# Protocol: selecting one of the crystals of space group R3c by its formation energy

The question is which of 9 crystals of space group R3c has a formation energy of -2.930 eV/atom, within 0.050 eV/atom. I calculate the formation energy for one candidate at a time with r2SCAN in VASP 6.6.1. For each candidate the volume per atom is available from earlier calculations and is listed here.

| candidate | volume per atom (Å³) |
|---|---|
| BiFeO3 | 12.6 |
| Ag3AsSe3 | 23.9 |
| LiTaSe3 | 22.1 |
| Ag3PS3 | 21.1 |
| Ag3AsO3 | 14.2 |
| Ag3PO3 | 13.6 |
| LiBiO3 | 11.7 |
| Ag3AsS3 | 21.7 |
| HfZnO3 | 11.5 |

Earlier results for crystals of space group R3c show that those with a larger volume per atom mostly have a higher formation energy. I use this to guide the choice of the next candidate.

1. Run 1: BiFeO3, with a formation energy of -1.452 eV/atom.
2. Since the result exceeds the target, I choose HfZnO3, with a smaller volume per atom of 11.5 Å³. It yields -2.957 eV/atom.

That matches the target of -2.930 eV/atom within the tolerance, and I stop after two runs.